Identification of a crystal with a target ionisation energy among films that contain aluminium

Among 8 films that contain aluminium, one is to be found whose ionisation energy equals 5.984 eV within a tolerance of 0.020 eV. The candidates are calculated one after another, with MS2 in GPAW. The geometries were taken from an earlier relaxation carried out with PBE.

The band gap of each candidate is known from earlier calculations and is listed in the table below.

| candidate | crystal structure | film | band gap (eV) |
|---|---|---|---|
| Al2GaAs2P(010) | Cm | 8.0 Å | 1.49 |
| AlGa2P3(010) | Imm2 | 11.7 Å | 1.45 |
| AlP(10-10) | wurtzite | 10.1 Å | 2.22 |
| Al2AsP(11-20) | R3m | 17.9 Å | 1.34 |
| Al2O3(11-20) | R-3 | 9.7 Å | 4.02 |
| GaAlAs2(11-20) | R3m | 8.1 Å | 1.34 |
| AlCuTe2(110) | I-42d | 10.8 Å | 1.07 |
| AlInAs2(11-20) | R3m | 8.4 Å | 1.43 |

Among films that contain aluminium, a larger band gap has mostly been found to go with a higher ionisation energy. The choice of candidates is guided accordingly.

The search is begun with Al2GaAs2P(010), for which 5.649 eV is obtained. As the result is too low, AlP(10-10) is taken next, its band gap of 2.22 eV being larger. The calculation gives 5.984 eV. The crystal sought has thus been found, after two runs.